Of 9 crystals that contain magnesium, one is sought whose volume per atom comes to 15.52 Å³, within 0.60 Å³. Each candidate is calculated in turn with SevenNet-0 in SevenNet.

For each candidate, the mean atomic mass is already available:

| candidate | mean atomic mass (u) |
|---|---|
| Mg6SbPN2 (P4/mmm) | 33 |
| MgZn3O4 (Imm2) | 36 |
| MgZnCu (Imma) | 51 |
| MgHfO3 (R3c) | 50 |
| Mg3SbN (Pm-3m) | 42 |
| MgPdTe4 (P2_1/c) | 107 |
| MgZn2CuO4 (P-42m) | 35 |
| Ba2Ca2LiMg3Zn4 (Pm) | 58 |
| Mg2SiO4 (Pnma) | 20 |

Among crystals that contain magnesium, a higher mean atomic mass has mostly gone with a larger volume per atom in earlier results, and the search uses this as a guide.

First comes MgZn3O4. Its volume per atom is 11.76 Å³.

This is too low, so the next candidate has a higher mean atomic mass: MgZnCu, at 51 u. It gives 15.35 Å³.

This crystal meets the target of 15.52 Å³ within the tolerance and is the one that was looked for.